ZrTiGe (Cmcm): setting the volume per atom by biaxial strain in the (001) plane

This brief seeks the biaxial strain in the (001) plane that brings the volume per atom of ZrTiGe (Cmcm) to 18.1 Å³ within 0.1 Å³, using PBEsol in the unnamed code. The choice of setting is confined to -2.4, -1.2, 0, +1.2 and +2.4 %.

At 0 %, the first result is 17.9 Å³. So far the value is too low. It is known that stretching a crystal usually gives it more volume. Accordingly, +2.4 % is tried next and gives 18.4 Å³.

Drawing a straight line through the last two results gives about +1.0 %, so the next run is at +1.2 %, the nearest setting. It gives 18.1 Å³. This is within the tolerance, so the search ends.